We require the pressure that brings the density of Ga3PN2 (P6_3mc) to 5.224 g/cm³ (tolerance 0.010 g/cm³). Runs were made with SIESTA 5.4.2 at the AM05 level. Calculations can only be run at the following settings: 0, 1.5, 3 and 6 GPa.

The first run, at 1.5 GPa, gives 5.279 g/cm³. The result stands too high, and pressure raises the density. On that basis 0 GPa is chosen next and gives 5.218 g/cm³. The value falls within tolerance, which concludes the search after two runs. By interpolation between the runs, the value would be exactly 5.224 g/cm³ at roughly 0.15 GPa.